**Finding the biaxial strain in the (0001) plane that gives TiMoSe2S2 (P-6m2) a target mean nearest-neighbour distance**

The mean nearest-neighbour distance of TiMoSe2S2 (P-6m2) depends on the biaxial strain in the (0001) plane, and the task is to find the setting at which it equals 2.4575 Å within 0.0008 Å. All calculations use PBE+D3(BJ) in VASP. The calculations are possible at the settings -3, -2, -1 and 0 % and at no others.

The search begins at 0 %, where the result is 2.4742 Å. Stretching a crystal usually moves its atoms apart, as is known from physics. With the current value too high, this fixes the side on which the next setting lies, and -1 % was therefore run. Its result was 2.4680 Å. Drawing a straight line through the last two runs places the target near -2.7 %. The closest setting that can be used is -3 %, and there the result is 2.4578 Å. This result lies close enough to the target, so no further runs are needed.